The question is at which strain along [110] under uniaxial stress the volume per atom of ScAl3N4 (Pm-3m) reaches 9.24 Å³, within 0.01 Å³. I answer it with PBEsol calculations in VASP 6.6.1. The protocol allows runs at 0, +1, +2 and +3 % and at no other settings.

My first calculation is at 0 %, with a result of 9.18 Å³. The last run left the value too low. Given that stretching a crystal usually gives it more volume, the next setting should be +1 %. With it I get 9.24 Å³. The result lies within the tolerance. I end the search after two runs.